I looked among 13 crystals that contain iodine for a density of 3.767 g/cm³, within 0.200 g/cm³. The density was calculated for one candidate after another, with LDA in VASP 6.6.1.

The table below gives the known mean atomic mass of every candidate.

| candidate | mean atomic mass (u) |
|---|---|
| Na3ICl2 (P-6m2) | 44.5 |
| BiI (rock salt) | 167.9 |
| Cs2LiSbI6 (Fm-3m) | 115.6 |
| Cs2SnI5Br (I4mm) | 122.1 |
| SbSI (Pnma) | 93.6 |
| Cd2IBr3 (P-6m2) | 98.6 |
| Tl2IBr (P4/mmm) | 153.9 |
| NaIO4 (I4_1/a) | 35.6 |
| Cu2IBr3 (P-6m2) | 82.3 |
| BiSeI (Pnma) | 138.3 |
| La2I3Br3 (Amm2) | 112.3 |
| MgSn2I3Br3 (P31m) | 98.0 |
| Li2ICl (R-3m) | 44.1 |

Among crystals that contain iodine, earlier results show that those with a higher mean atomic mass mostly have a higher density. I used this to guide the choice. My first calculation was for Cs2LiSbI6. The result is 4.935 g/cm³. That is too high, so I turned next to a crystal with a lower mean atomic mass: Cu2IBr3, whose mean atomic mass is 82.3 u. It gives 5.393 g/cm³. Against the rule of thumb, Cu2IBr3 took the result further from the target. The mean atomic mass alone does not decide the outcome, and the search goes on. Since the result is too high, the next candidate has a lower mean atomic mass. I chose Li2ICl (44.1 u), which gives 3.657 g/cm³. This is the crystal sought, with a value that matches 3.767 g/cm³ within the tolerance.